The aim here is to find the pressure that gives AlRu (CsCl type) a density of 8.033 g/cm³, within 0.010 g/cm³. All runs use PET-OMat-S, in UPET. Values can be obtained at 0, 2, 4 and 6 GPa, but not in between.

The search starts at 0 GPa. This gives 7.836 g/cm³. So far the value is too low. It is known that pressure raises the density. The search therefore moves to 4 GPa, which gives 7.992 g/cm³. The last step went the right way, but not far enough. The next run is at 6 GPa, further on. It gives 8.066 g/cm³. The search ends without a match. 4 GPa and 6 GPa are adjacent settings, and their results bracket 8.033 g/cm³. Neither is close enough. 6 GPa comes closest, at 8.066 g/cm³. Between the two, a straight line crosses 8.033 g/cm³ at about 5.1 GPa.